The task is to find, among 12 crystals that contain sodium, one whose Debye temperature is 343 K, within 10 K. I calculate candidates one by one with PBEsol in VASP.

From earlier calculations, the candidates have the following values of volume per atom.

\begin{tabular}{lrr}
\hline
candidate & structure & volume per atom (Å³) \\
\hline
KNa3Cl4 & Pm-3m & 24.5 \\
NaLaS2 & R-3m & 24.8 \\
KNa3F4 & Pm-3m & 14.5 \\
BaNaTa2O6 & P4/mmm & 13.0 \\
NaSbO2 & R-3m & 14.2 \\
KNa3Br4 & Pm-3m & 28.7 \\
Na2Be2SbAs & P-6m2 & 20.7 \\
Na3InCo2O6 & C2/m & 10.4 \\
KNa2Bi & Heusler & 30.1 \\
Na4I3F & Pm-3m & 29.5 \\
K2Na2Br2O & I4/mmm & 27.7 \\
K3NaH4 & Pm-3m & 20.2 \\
\hline
\end{tabular}

Among crystals that contain sodium, a larger volume per atom mostly goes with a lower Debye temperature, according to earlier results. That guides which candidate I try.

The first candidate is KNa3Cl4, with a Debye temperature of 284 K. That is too low, so I take a crystal with a smaller volume per atom next: Na2Be2SbAs, whose volume per atom is 20.7 Å³. It gives 345 K. This lies within the tolerance, so the search ends with this crystal after two runs.